Goal: find the pressure at which the lattice parameter a of Mg (hcp) is 3.158 Å, give or take 0.003 Å. The calculations are done with MEAM in LAMMPS 22 Jul 2025. The available settings are 0, 0.5, 1 and 2 GPa, and no others can be run.

We start at 0 GPa and get 3.209 Å. So far the result is too high. The physics helps here: pressure usually shortens the lattice parameters. Following that, we go to 0.5 GPa, which gives 3.195 Å. A straight line through the last two runs reaches the target at about 1.82 GPa. The nearest available setting is 2 GPa, which gives 3.157 Å. This falls inside the tolerance, so the search is finished.